## Finding the biaxial strain in the (0001) plane that gives ZrSiC2 (P6_3mc) its target mean nearest-neighbour distance

The question for ZrSiC2 (P6_3mc) is at which biaxial strain in the (0001) plane its mean nearest-neighbour distance reaches 1.986 Å, within 0.001 Å. We answer it with PBEsol calculations in Quantum ESPRESSO. The choice is restricted to the settings we can actually run, which are 0, +1, +2 and +3 %.

The first run, at 0 %, gives 1.970 Å. So far the result is too low. We know that stretching a crystal usually moves its atoms apart, so that points to +2 % as the next setting. It gives 1.981 Å.

A straight line through the last two runs reaches the target at about +2.9 %. The nearest available setting is +3 %, which gives 1.986 Å. That is inside the tolerance, so the search stops here after three runs.

For reference, here are all the runs described above, in the order they were made:

```
strain (%)  mean nearest-neighbour distance (Å)
0                                         1.970
2                                         1.981
3                                         1.986
```